We sought the share of Sn replaced by Si at which the lattice parameter a of GeSn (Pmma) reaches 4.065 Å, within 0.020 Å, using LDA calculations in CP2K. Runs can be performed at 0, 25, 50, 75 and 100 %, and at no other setting.

A first calculation at 0 % yielded 4.235 Å. Starting at the limit of the range, the first run gave too high a value. The remaining settings all lie on one side of it. Of these, 25 % comes next. Its run gives 4.156 Å. Drawing a straight line through the last two results gives about 54 % for the target. The closest setting available, 50 %, gave 4.071 Å. This lies within the tolerance of the target value. No further runs are needed.